## Among crystals of space group Cm: a crystal with a target band gap

For 11 crystals of space group Cm, a band gap of 1.2 eV is sought, within 0.1 eV. One candidate at a time is calculated, using rev-vdW-DF2 in CP2K. A separate method, r2SCAN, was used earlier to relax the structures.

The mean atomic mass of each candidate is available beforehand. It is shown here.

\begin{tabular}{lr}
\hline
candidate & mean atomic mass (u) \\
\hline
YScGa4N6 & 41.4 \\
GeSnC2 & 53.8 \\
Al5InN6 & 27.8 \\
GaInSb2 & 107.0 \\
Si4PbC5 & 38.0 \\
HfWN & 125.4 \\
TaNb4N5 & 62.3 \\
Pd2Pt2SiGe & 117.3 \\
TaNb3VN5 & 58.1 \\
GaAlN2 & 31.2 \\
In4NiAg6Au & 113.5 \\
\hline
\end{tabular}

For crystals of space group Cm, earlier results indicate that a higher mean atomic mass mostly goes with a smaller band gap. The candidates are chosen with this in mind.

The first candidate is GaAlN2. Its band gap comes out as 2.9 eV. The value is too high. The next candidate, TaNb4N5, has a higher mean atomic mass (62.3 u). For it, 0.0 eV is obtained. From a straight line through the last two results, about 49.4 u is expected for the mean atomic mass. GeSnC2 is nearest among those left, with 53.8 u. It gives 2.1 eV. The last two results are joined by a straight line. It meets the target near a mean atomic mass of 57.4 u. So TaNb3VN5 is taken, at 58.1 u, and gives 0.0 eV. Among the untried candidates, none has a mean atomic mass between 53.8 u and 58.1 u. This interval is where the wanted crystal is expected, given the results so far and the search rule. The search is therefore ended without a hit. The closest value was 2.1 eV, for GeSnC2.